We want to find the pressure at which Al2GaN3 (P4/nmm) has a c-axis lattice thermal conductivity at 300 K of 20 W/(m K), within 1 W/(m K). The runs are done with r2SCAN in VASP 6.6.1. Keep in mind that calculations are available only at 0, 5, 10 and 20 GPa, so the answer has to be one of these settings.

A first run at 0 GPa gives 16 W/(m K). A value that is too low at an extreme setting leaves only one direction open. Accordingly, 10 GPa was examined next, and it gave 23 W/(m K). Drawing a straight line through the last two results, we expect the target at about 5.7 GPa. The nearest setting we can use is 5 GPa, and it gives 20 W/(m K). That is within the tolerance, which ends the search after three runs.

All runs discussed so far are collected below in the order in which they were made.

| pressure (GPa) | c-axis lattice thermal conductivity at 300 K (W/(m K)) |
|---|---|
| 0 | 16 |
| 10 | 23 |
| 5 | 20 |